Locating the biaxial strain in the (0001) plane at which TiTaSi2 (R-3m) attains a target volume per atom

Calculations with PBE (VASP 6.6.1) are used to find the biaxial strain in the (0001) plane that brings the volume per atom of TiTaSi2 (R-3m) to 16.829 Å³, within 0.010 Å³. Calculations are available only at the following settings: -1, 0, +1 and +2 %.

The first setting, 0 %, yields 16.759 Å³. The result so far is too low. Given that stretching a crystal usually gives it more volume, +2 % is chosen next and yields 16.874 Å³.

The linear estimate is +1.2 %. The nearest setting, +1 %, is calculated next and gives 16.833 Å³. This meets the target of 16.829 Å³ within tolerance, and the search stops.